A search among crystals that contain bismuth for a given degree of spin polarisation near the Fermi level

Which of 12 crystals that contain bismuth has a degree of spin polarisation near the Fermi level of 58.66 %, within 3.00 %? To find out, we calculate the degree of spin polarisation near the Fermi level of one candidate after another with PBEsol in VASP. Structural relaxation had been done separately, with PBE, prior to the calculations reported here.

The following table lists the candidates together with their known mean atomic mass.

| candidate | mean atomic mass (u) |
|---|---|
| Mn6SnBi (P-6m2) | 82.2 |
| TiFe2BiO6 (R3) | 46.5 |
| Mn2AlBi (Pmn2_1) | 86.5 |
| AlFeBi2O6 (P4/mmm) | 59.7 |
| RuBiO3 (R3m) | 71.6 |
| VAl2BiO6 (R3) | 41.0 |
| TiRu2BiO6 (R3) | 55.5 |
| Mn3Ni3BiP2 (P-6) | 68.0 |
| Fe2BiP (P-6m2) | 87.9 |
| Mn2BiSb (P-6m2) | 110.2 |
| FeRuBi2O6 (R3) | 67.1 |
| CaMnBi2 (P4/nmm) | 128.2 |

The choice of candidates is guided by earlier results for crystals that contain bismuth, in which a higher mean atomic mass mostly came with a lower degree of spin polarisation near the Fermi level.

1. We start with TiRu2BiO6, which gives 69.91 %.
2. To bring the value down, we go to a higher mean atomic mass. The candidate FeRuBi2O6, at 67.1 u, gives 30.68 %.
3. Following a straight line through the last two results, the target should lie near a mean atomic mass of 58.8 u. The closest remaining candidate, AlFeBi2O6 at 59.7 u, gives 58.60 %.

This crystal is the one sought, and the search ends with three runs in total.